Search among crystals that contain phosphorus by density

Using VASP 6.6.1 and PBE, the density of 12 crystals that contain phosphorus is calculated one candidate at a time until a value of 5.4 g/cm³ within 0.3 g/cm³ is found. Known values of mean atomic mass for all candidates are given in the following table.

| candidate | mean atomic mass (u) |
|---|---|
| La4P2Te3 (P-6m2) | 111 |
| LaY3P4 (I4/mmm) | 66 |
| Al5Sb2AsP2 (P1) | 52 |
| NiReP (Pnma) | 92 |
| Pd8PI (P-4) | 101 |
| EuSnPN (P3m1) | 79 |
| Sn2Pb4P2O13 (Imm2) | 64 |
| GaIn2AsP2 (Cm) | 73 |
| Ba8Sb2AsP (Amm2) | 121 |
| Li5PCl2 (P2/m) | 17 |
| GaIn3As2P2 (R3m) | 78 |
| Ca2PH (P3m1) | 28 |

Earlier results for crystals that contain phosphorus show that those with a higher mean atomic mass mostly have a higher density. For crystals that contain phosphorus, this is used to guide the choice.

For NiReP, the first candidate, a density of 12.5 g/cm³ is obtained. A lower mean atomic mass is sought because the last value is too high. The candidate Ca2PH (28 u) is taken and gives 1.9 g/cm³. A linear estimate from the last two results places the target at a mean atomic mass near 49 u. The closest remaining candidate is Al5Sb2AsP2, at 52 u, which yields 3.5 g/cm³. By linear estimate, the target corresponds to a mean atomic mass of about 80 u. The next candidate is therefore EuSnPN, whose mean atomic mass is 79 u. It gives 5.6 g/cm³. This crystal is therefore the one sought, and the search ends after four runs.